Finding a given maximum zone-centre phonon frequency without LO shift among crystals of three elements

A maximum zone-centre phonon frequency without LO shift of 659.18 cm⁻¹, within 20.00 cm⁻¹, is sought among 11 crystals of three elements. The maximum zone-centre phonon frequency without LO shift of each candidate is obtained separately from a PET-MAD-S 1.6 calculation in UPET. Earlier calculations give the mean nearest-neighbour distance of each candidate, as listed in the table below.

| candidate | structure | mean nearest-neighbour distance (Å) |
|---|---|---|
| KTe2Se6 | R-3m | 2.722 |
| Hf2MoN3 | P-3m1 | 2.209 |
| TiNbGe4 | F222 | 2.628 |
| Nb4As3C | P3m1 | 2.505 |
| NaAlTe2 | I-42d | 2.745 |
| In4Sb3P | Pmm2 | 2.699 |
| HfSiC2 | Pm | 1.949 |
| LiPbAs | P4_2/mmc | 2.627 |
| SrCdSi | P-6m2 | 2.882 |
| WMo5N6 | C2/m | 2.168 |
| ScHfN2 | P4/nmm | 2.217 |

Earlier results for crystals of three elements point to a tendency for the maximum zone-centre phonon frequency without LO shift to be lower when the mean nearest-neighbour distance is larger, and the search makes use of this.

Starting with NaAlTe2, the calculation gives 329.73 cm⁻¹.

Since the result lies below the target, the next candidate should have a smaller mean nearest-neighbour distance. The crystal ScHfN2, with 2.217 Å, gives 528.86 cm⁻¹.

The value is too low, which points to a smaller mean nearest-neighbour distance. The next choice, HfSiC2 at 1.949 Å, yields 899.54 cm⁻¹.

A linear estimate through the previous two points places the target at a mean nearest-neighbour distance near 2.123 Å. Of the untried candidates, WMo5N6 with 2.168 Å lies closest and comes out at 573.94 cm⁻¹.

After four runs, the closest result remains that of WMo5N6, at 573.94 cm⁻¹. The search rule and the values obtained so far indicate that the wanted crystal has a mean nearest-neighbour distance between 1.949 Å and 2.168 Å, and as no untried candidate lies in that range, the search ends without a match.